**Finding a crystal with a chosen electron affinity among films that contain aluminium**

Our task is to find, among 11 films that contain aluminium, a crystal with an electron affinity of 3.4 eV, within 0.1 eV. Each candidate gets its own HSE06@PBE calculation in GPAW. The geometry comes from another method: we relax each crystal structure with PBE before computing anything else. We know the band gap of every candidate from earlier calculations. The table shows them.

\begin{tabular}{lrrr}
\hline
candidate & crystal structure & film & band gap (eV) \\
\hline
AlGa2As2P(010) & Imm2 & 8.0 Å & 1.797 \\
Al2Ga3AsP4(100) & Imm2 & 3.9 Å & 2.718 \\
Al4As3F3(010) & Cm & 5.9 Å & 1.917 \\
AlBAs2(11-20) & R3m & 16.7 Å & 0.931 \\
Al3GaO6(100) & – & 12 Å, Ga at the surface & 5.288 \\
AlAuO2(10-10) & P6\_3/mmc & 7.6 Å & 1.148 \\
Al4N3F3(100) & C2 & 4.1 Å & 1.599 \\
AlGaSbAs(010) & Cm & 4.2 Å & 2.251 \\
AlIn2As2P(010) & Cm & 6.3 Å & 1.211 \\
Al2Ga2InAs2P3(010) & Cm & 8.0 Å & 1.981 \\
Al3Ga2Sb5(010) & Cm & 4.4 Å & 1.772 \\
\hline
\end{tabular}

Among films that contain aluminium, a larger band gap mostly goes with a smaller electron affinity, judging by earlier results. That guides our choice here.

1. We try Al3GaO6(100) first and find 3.2 eV.
2. That is too low, so we pick a crystal with a smaller band gap: Al2Ga3AsP4(100), at 2.718 eV, which gives 3.4 eV.

That is the one we want, so we stop the search after two runs.